Among 12 crystals of space group P-3m1 that contain nitrogen, one with a minimum direct gap of 2.06 eV (tolerance 0.06 eV) is sought. Each candidate is calculated in turn at the HSE06 level in VASP. The crystal structures had been relaxed with PBEsol before these calculations.

The following table lists the candidates with their mean atomic masses, which are known beforehand.

<table>
<tr><th>candidate</th><th>mean atomic mass (u)</th></tr>
<tr><td>Sc2InN3</td><td>41</td></tr>
<tr><td>YInN2</td><td>58</td></tr>
<tr><td>Sc2GaN3</td><td>34</td></tr>
<tr><td>ScIn2N3</td><td>53</td></tr>
<tr><td>Zr2SN2</td><td>49</td></tr>
<tr><td>Li2SnN2</td><td>32</td></tr>
<tr><td>Sc5InN6</td><td>35</td></tr>
<tr><td>YGaN2</td><td>47</td></tr>
<tr><td>Y2AlN3</td><td>41</td></tr>
<tr><td>ScGaN2</td><td>36</td></tr>
<tr><td>AlGa2N3</td><td>35</td></tr>
<tr><td>CaMg2N2</td><td>23</td></tr>
</table>

The selection uses a trend from earlier results for crystals of space group P-3m1 that contain nitrogen: where the mean atomic mass is higher, the minimum direct gap is mostly smaller. First run: AlGa2N3, with a minimum direct gap of 4.06 eV. Too high. Moving to a higher mean atomic mass, the next run is YInN2 (mean atomic mass 58 u), with a result of 2.02 eV. The result matches the target, which identifies this crystal as the one sought and ends the search.